Search over biaxial strain in the (10-10) plane for a set density in SiSn3O8 (R-3)

This entry looks for the biaxial strain in the (10-10) plane at which SiSn3O8 (R-3) has a density of 6.55 g/cm³, within 0.03 g/cm³. The runs use PET-OMat-S in UPET 0.3.1. The settings that can be computed are -3, -1.5, 0, +1.5 and +3 %.

The first run, at -1.5 %, gives 6.92 g/cm³. The value so far is too high. It is known that stretching a crystal usually lowers its density. The next setting is therefore +1.5 %. It gives 6.66 g/cm³.

The next setting comes from a straight line through the last two runs, which gives about +2.8 %. The nearest available choice is +3 %. The run there gives 6.54 g/cm³. The search ends here, after three runs. The result is within the tolerance.